Runs with PBE0@PBE in GPAW are used to find the biaxial strain in the (010) plane at which Mg2ZnO3 (Immm) has a minimum direct gap of 6.12 eV, to within 0.01 eV. All crystal structures were relaxed beforehand with PBEsol. Calculations are available only at the following settings: -2.4, -1.6, -0.8 and 0 %.

The first setting tried is 0 %, and the value there is 5.96 eV. The search proceeds to -1.6 % and obtains 6.12 eV. This follows from the first run, made at the edge of the range, having returned too low a value, which left only one side to explore. This value is acceptable, being within the tolerance, and the search concludes with two runs in all.